# Selecting among crystals of space group I4mm that contain silicon by density

Calculations with PBE in VASP are used to search 9 crystals of space group I4mm that contain silicon for one with a density of 12.86 g/cm³, within 0.30 g/cm³. Only one candidate is calculated at a time. The mean atomic mass of each candidate is already known and is listed below.

| candidate | mean atomic mass (u) |
|---|---|
| CoNiMoSi6 | 42 |
| Zn2FeRu3Si2 | 68 |
| LaZnNi2Si | 70 |
| CoNiRuSi6 | 43 |
| CoPtRuSi6 | 58 |
| LaNi2SiBi | 99 |
| CoPdRuSi6 | 48 |
| Pt4SiGe3 | 128 |
| CoNiPtSi6 | 53 |

Among crystals of space group I4mm that contain silicon, a higher mean atomic mass has mostly been found to go with a higher density. The choice of candidates is guided accordingly.

The first candidate chosen is CoNiMoSi6. Its density is calculated as 5.05 g/cm³. Since the result falls short of the target, the next candidate should have a higher mean atomic mass. Pt4SiGe3 is chosen (128 u), and 13.27 g/cm³ is obtained. Since the result exceeds the target, the next candidate should have a lower mean atomic mass. LaNi2SiBi is chosen (99 u), and 8.37 g/cm³ is obtained. On the basis of the results obtained and the rule used to guide the search, the required crystal is expected to have a mean atomic mass between 99 u and 128 u. None of the candidates not yet calculated falls within this interval. The closest value found is that of Pt4SiGe3, 13.27 g/cm³, and the search is therefore ended after three runs.